**Screening of crystals of four elements by effective hole mass**

Search over 13 crystals of four elements. Target effective hole mass: 0.51 mₑ within 0.10 mₑ. Each candidate is a separate PBEsol calculation in VASP. Known band gaps from earlier calculations, listed by candidate:

| candidate | structure | band gap (eV) |
|---|---|---|
| Zn2AlPN4 | I-4 | 3.0 |
| SiGe2SnO8 | C2 | 2.9 |
| LiGa2CuTe4 | I-4 | 0.9 |
| SrTiBi2O6 | R32 | 0.6 |
| Li2LuBiS4 | C2/m | 1.9 |
| CsSnBr2Cl | Pmmm | 1.7 |
| K2S3N2O3 | Pm | 1.1 |
| Mg2Zn3Cd3O8 | Pm | 0.5 |
| TiNbAlO6 | P4_2nm | 1.9 |
| HfZn2SnO6 | P2_1/c | 2.4 |
| Li2CdGeO4 | C2/m | 2.0 |
| KLaZnH6 | P3m1 | 1.4 |
| Zn2CdTe2Se | I-4m2 | 0.8 |

The search relies on earlier results for crystals of four elements. In these, the effective hole mass is mostly larger where the band gap is larger.

The search starts with K2S3N2O3, which gives 3.82 mₑ.

That is too high. Next comes a crystal with a smaller band gap: Mg2Zn3Cd3O8, at 0.5 eV. It gives 0.38 mₑ.

The two latest results on a straight line point to a band gap near 0.5 eV. Of the remaining crystals, SrTiBi2O6 is closest, with 0.6 eV. It gives 0.55 mₑ.

This crystal fits. The search is complete after three runs.